### A target bulk modulus among crystals of space group P6_3/mmc

The goal is to find, among 14 crystals of space group P6_3/mmc, a crystal with a bulk modulus of 44.8 GPa. A deviation of 8.0 GPa is accepted. The bulk modulus of each candidate is computed separately with PET-OMat-S in UPET. The candidates and their mean nearest-neighbour distances, known from earlier calculations, are shown in the table below.

| candidate | mean nearest-neighbour distance (Å) |
|---|---|
| Ti2GaFe3 | 2.5058 |
| MgVAs2 | 2.5911 |
| Nb4GeC3 | 2.2885 |
| GaN | 1.9240 |
| Na2SnPb | 3.1660 |
| YGaAu | 2.8004 |
| Nb2AlN | 2.3684 |
| VHI | 2.1047 |
| Mg3Sn | 3.1726 |
| ZrAs | 2.7123 |
| Ac3Ge | 3.5069 |
| Ti4SiN3 | 2.1717 |
| CsNiCl3 | 2.6645 |
| Na3P | 2.8896 |

Earlier results indicate a rule for crystals of space group P6_3/mmc. Those with a larger mean nearest-neighbour distance mostly show a lower bulk modulus. The search relies on this rule.

1. The search begins with Nb4GeC3, which gives a bulk modulus of 233.6 GPa.
2. The value is above the target. The next candidate needs a larger mean nearest-neighbour distance. Ac3Ge has 3.5069 Å and gives 36.5 GPa.
3. This is too low. A crystal with a smaller mean nearest-neighbour distance is next: Mg3Sn, with 3.1726 Å. It gives 41.6 GPa.

This matches the target of 44.8 GPa within the tolerance. It is the crystal that was sought.